The goal is a volume per atom of 12.23 Å³ for Si2GeN4 (Pm), within 0.02 Å³. We vary the biaxial strain in the (001) plane and calculate each setting with GFN1-xTB in tblite 0.8.0. We can run the calculations only at 0, +1, +2 and +3 %.

At 0 %, the first calculation yields 11.82 Å³. So far the result is too low. We know that stretching a crystal usually gives it more volume, so the next run uses +1 % and gives 11.95 Å³. A straight line through the last two points meets the target at roughly +3.2 %. At +3 %, the nearest setting, we get 12.22 Å³. This lies within the tolerance, so the search stops here after three runs.